## Tuning the effective hole mass of CeO2 (fluorite) by pressure

Which pressure gives CeO2 (fluorite) an effective hole mass of 1.268 mₑ within 0.001 mₑ? Calculations with PBEsol in FLEUR answer this. Only 0, 2.5, 5 and 10 GPa can be used as settings for the runs.

Starting from 0 GPa gives 1.363 mₑ.

Too high a value from the first run, made at the outermost setting, leaves one side to search. Running 2.5 GPa next yields 1.326 mₑ.

A straight line through the last two runs reaches the target at about 6.4 GPa. The nearest available setting is 5 GPa, which gives 1.268 mₑ.

This is within the tolerance, so the search ends after three runs.